Calculations in the unnamed code with PBEsol give the formation energy of one candidate at a time. The search covers 12 crystals of space group Cm. The target is -0.20 eV/atom, within 0.02 eV/atom.

Each candidate has a known mean nearest-neighbour distance. These values come from earlier calculations and are listed below.

```
candidate      mean nearest-neighbour distance (Å)
Ga4Sb2AsP                                   2.4553
Al5In2Sb3AsP3                               2.4864
AlGa3In2Sb5As                               2.6242
Al6As5P                                     2.4278
Ga3InTe2S4                                  2.3699
ScAlInBP4                                   2.2087
Zn2AlAgSe3S                                 2.3613
SiGe6Sn4C                                   2.3072
Al2GaSb2As                                  2.5274
Mg5CuO6                                     2.0141
AlGa4SbAsP3                                 2.3955
Al2InBi2As                                  2.5977
```

For crystals of space group Cm, earlier results help. When the mean nearest-neighbour distance is larger, the formation energy is mostly higher as well. The choice follows this trend.

1. We start with Ga3InTe2S4. The result is -0.54 eV/atom.
2. That is too low. So a crystal with a larger mean nearest-neighbour distance comes next: Al5In2Sb3AsP3, whose mean nearest-neighbour distance is 2.4864 Å. It gives -0.26 eV/atom.
3. A straight line through the last two results puts the target at a mean nearest-neighbour distance of about 2.5114 Å. Of those left, Al2GaSb2As comes nearest, at 2.5274 Å. It gives -0.20 eV/atom.

It meets the tolerance. This crystal is the answer, found after three runs.